Problem: at which pressure does the product of resistivity and mean free path of Ag (fcc) reach 8.32 ×10⁻¹⁶ Ω m², within 0.01 ×10⁻¹⁶ Ω m²? We answer this with LDA calculations in Elk. All geometries come from an earlier relaxation with PBEsol. Calculations are available only at the following settings: 0, 1.5, 3, 4.5 and 6 GPa.

To start, we try 3 GPa, which gives 8.21 ×10⁻¹⁶ Ω m². This is too low. With one point we cannot tell which way to go, so a second run is made at 0 GPa. It gives 8.32 ×10⁻¹⁶ Ω m². With 8.32 ×10⁻¹⁶ Ω m² at 0 GPa, the target is met. In total, two runs were needed.